Which share of Cd replaced by Zn gives CdO (rock salt) a Poisson's ratio of 0.3444, within 0.0007? To find out, we ran PBEsol calculations in VASP 6.6.1 at several settings. We were able to run the calculations at 0, 25, 50, 75 and 100 %, and at no other settings.

Starting at 25 %, we obtain 0.3483.

The first value is too high. A run at 50 % is needed to establish the direction, and it gives 0.3477.

That moved in the right direction, though not far enough. Continuing to 75 % gives 0.3441.

The search is therefore complete after three runs.